# Which of the crystals that contain aluminium has the bulk modulus we want

You wanted to know which of the 13 crystals that contain aluminium has a bulk modulus of 81 GPa, within 6 GPa. Since the bulk modulus has to be calculated for one candidate at a time, I ran them one after another with PET-OMat-S in UPET.

The following table gives the volume per atom of all the candidates, as found in earlier calculations.

```
candidate             volume per atom (Å³)
Al3CuAg (P2/m)                       16.52
CaAl2SiPb (P3m1)                     24.70
Al6Co2NiPtRh2 (Imm2)                 12.92
AlMo3 (Immm)                         15.54
La4AlFe3O12 (Im-3m)                  11.93
Al3CoNiIr (P4mm)                     12.50
Al6AuSn (P4/mmm)                     18.11
Al5Co4Ru (P4/mmm)                    12.03
AlIn3BiAs3 (R3m)                     30.41
AlGaIn2SeS5 (P1)                     21.05
AlGaIn8As8P2 (Pm)                    27.79
MnAlInCo (Imma)                      14.41
AlRu3W3Si2 (P-62m)                   14.45
```

Since earlier results for crystals that contain aluminium show that a larger volume per atom mostly comes with a lower bulk modulus, I let this guide the choice.

The search began with CaAl2SiPb, at 46 GPa. Being too low, the result pointed to a crystal with a smaller volume per atom. That was Al6AuSn, at 18.11 Å³, with a result of 68 GPa. A linear estimate from the last two results gives a volume per atom of roughly 14.22 Å³, so I took MnAlInCo, the nearest of those left at 14.41 Å³, and got 109 GPa. The last two results, joined by a straight line, point to a volume per atom of about 16.94 Å³. Among the remaining crystals Al3CuAg is closest, with 16.52 Å³, and it gave 84 GPa. This is therefore the crystal the search was meant to find, reached after four runs.